The question is at what pressure the volume per atom of GaInO3 (C2/m) equals 11.342 Å³, give or take 0.060 Å³. Each run is a MACE-MPA-0 calculation in MACE. Calculations can be done at 0, 4, 8 and 16 GPa and at no other setting.

We start at 16 GPa and get 10.839 Å³. So far the result is too low. We know that pressure lowers the volume per atom. That points to 8 GPa, which gives 11.345 Å³. That matches 11.342 Å³ within the tolerance, so no more runs are needed.